The task is to find the biaxial strain in the (001) plane giving ScGaIn2N4 (Cm) a mean nearest-neighbour distance of 2.020 Å, to within 0.001 Å. Runs are done with LDA in CP2K 2026.2. The available settings are limited to -1.5, -1, -0.5 and 0 %.

Starting at −0.5 % gives 2.022 Å. So far the result is too high, and stretching a crystal usually moves its atoms apart. The search therefore moves to −1.5 %, giving 2.016 Å. A straight line through the last two results meets the target at about −0.83 %, so we run at the nearest available setting, −1 %, and get 2.019 Å. The target, 2.020 Å, is met within tolerance. Search complete.